### Searching elemental crystals for a target longitudinal speed of sound

The search is for a crystal among 10 elemental crystals whose longitudinal speed of sound is 6.10 km/s, within 0.60 km/s. Candidates are calculated one at a time with WC in Quantum ESPRESSO 7.5.

From earlier calculations, the mean nearest-neighbour distances of the candidates are as follows.

| candidate | structure | mean nearest-neighbour distance (Å) |
|---|---|---|
| Au | fcc | 2.89 |
| W | bcc | 2.74 |
| V | bcc | 2.56 |
| C | Ia-3 | 1.46 |
| C | P6_3/mmc | 1.54 |
| Pd | fcc | 2.75 |
| Y | fcc | 3.52 |
| Ta | bcc | 2.85 |
| Ni | fcc | 2.45 |
| La | fcc | 3.65 |

Among elemental crystals, a larger mean nearest-neighbour distance has mostly gone together with a lower longitudinal speed of sound in earlier results, and the choice of candidates follows this trend.

The search starts with C (P6_3/mmc), which gives 18.03 km/s. Too high a result calls for a larger mean nearest-neighbour distance. The choice falls on Au, whose mean nearest-neighbour distance is 2.89 Å, and it gives 3.28 km/s. By a linear estimate, a mean nearest-neighbour distance of about 2.63 Å should meet the target. Among the remaining crystals, V lies nearest with 2.56 Å. Its result is 6.09 km/s. This crystal meets the target, and the search ends after three runs.